The pressure at which Lu (hcp) reaches a target lattice parameter a

The aim of this experiment is to find the pressure at which Lu (hcp) has a lattice parameter a of 3.37 Å, with a tolerance of 0.01 Å. The runs use PBEsol in the unnamed plane-wave code. We can perform runs at 0, 2, 4 and 8 GPa, but at no other settings.

At 0 GPa, the starting point, the calculation gives 3.45 Å. So far the result is too high. It is known that pressure usually shortens the lattice parameters. The search therefore continues with 2 GPa, and the calculation returns 3.41 Å. A linear estimate from the last two points puts the target near 4.0 GPa, so the run is made at 4 GPa, the closest setting available, and gives 3.37 Å. The result lies close enough to the target of 3.37 Å, and the search stops after three runs.

All runs of this procedure are summarised in the following table, in chronological order.

| pressure (GPa) | a (Å) |
|---|---|
| 0 | 3.45 |
| 2 | 3.41 |
| 4 | 3.37 |